Selecting a crystal by band gap from crystals that contain scandium

This search looks for a crystal with a band gap of 0.976 eV, within 0.100 eV, among 14 crystals that contain scandium. Each candidate in turn gets an SCAN calculation in VASP 6.6.1. Before these calculations, we relax all crystal structures with PBEsol.

For all candidates, the mean atomic mass is available beforehand, as listed below.

| candidate | mean atomic mass (u) |
|---|---|
| ScAl5N6 (P3m1) | 21.99 |
| YSc2GaN4 (Pmmm) | 38.07 |
| ScBiO3 (cubic perovskite) | 60.39 |
| Sc3InN4 (C2/m) | 38.21 |
| ScAl4InN6 (Cm) | 29.31 |
| YScIn2N4 (Cmmm) | 52.44 |
| ScIn3B2N6 (Cm) | 41.26 |
| ScPb2PTe6 (Fm-3m) | 125.59 |
| ScAl3Ga2N6 (Cm) | 29.12 |
| YSc2AlN4 (P1) | 32.73 |
| ScNbSi2Te8 (Cm) | 101.24 |
| Sc5InN6 (C2/m) | 35.30 |
| Sc4AlN5 (C2/m) | 27.68 |
| YScGaN3 (Cm) | 40.93 |

Among crystals that contain scandium, a higher mean atomic mass mostly goes with a smaller band gap, according to earlier results. The search uses this to choose among the candidates.

A calculation on ScPb2PTe6 opens the search and returns 0.000 eV. Since the value is too low, the next choice is ScNbSi2Te8, with a lower mean atomic mass of 101.24 u. The calculation returns 0.000 eV. Too low, so we turn to YScIn2N4, whose mean atomic mass of 52.44 u is lower. It gives 0.434 eV. To bring the result up toward the target, we choose a lower mean atomic mass: YSc2GaN4 with 38.07 u, giving 0.939 eV. That identifies the crystal in question, which ends the search after four runs.